## Screening crystals that contain lead for minimum direct gap

Problem: find one of 10 crystals that contain lead with a minimum direct gap of 0.5 eV, allowing 0.1 eV. Calculations use PBEsol in VASP, one candidate at a time.

From earlier calculations, the candidates have the following volume per atom:

| candidate | structure | volume per atom (Å³) |
|---|---|---|
| K2Hg3Pb2S8 | C2 | 28.44 |
| SnPb6Te7 | R-3 | 33.10 |
| CdPb3Te4 | R-3m | 31.70 |
| Cd2PbSeS2 | P3m1 | 28.57 |
| Pb2TeSe5 | C2/c | 28.09 |
| Ba2Ti3PbO9 | P4/mmm | 12.45 |
| K2PbO3 | Cmcm | 18.73 |
| ZnPb4SeS4 | Cm | 25.64 |
| ZrSnPb2O6 | R3m | 14.12 |
| HfPbO3 | I4/m | 16.58 |

For crystals that contain lead, earlier results indicate that the minimum direct gap is mostly smaller where the volume per atom is larger. The choice of candidates follows this trend.

1. The first candidate is HfPbO3. Its minimum direct gap comes out as 2.3 eV.
2. The value exceeds the target, so the choice moves to a larger volume per atom. SnPb6Te7 (33.10 Å³) gives 0.5 eV.

The search therefore ends with this crystal.